We want to find the thickness of a hydrogen-capped film with (110) faces at which SiC (zinc blende) has an electron affinity of 3.28 eV, within 0.03 eV. The runs are done with PBE in VASP. The crystal structures had been relaxed with PBEsol before these calculations. Keep in mind that calculations are available only at 6.2, 7.7, 9.2 and 10.8 Å, so the answer has to be one of these settings.

Starting at 9.2 Å, we find 3.09 eV.

The result falls short of the target. A second point is needed to see the trend, and at 10.8 Å we find 3.29 eV.

The result lies within the tolerance, and we are done.